Calculations with LDA, run in VASP 6.6.1, are used here to find the share of Ti replaced by Sn that brings the lattice parameter c of MgTi2O5 (Cmcm) to 9.98 Å within 0.01 Å. Not every setting is open to calculation. Runs can be carried out at 0, 25, 50, 75 and 100 % only.

A first calculation is made at 75 %. It returns 10.10 Å.

This lies above the target. A second run at 50 % is needed to find the direction, and it gives 10.06 Å.

That was a move in the right direction, only too short. A run further on, at 25 %, yields 9.98 Å.

That is within the tolerance, so the search ends after three runs.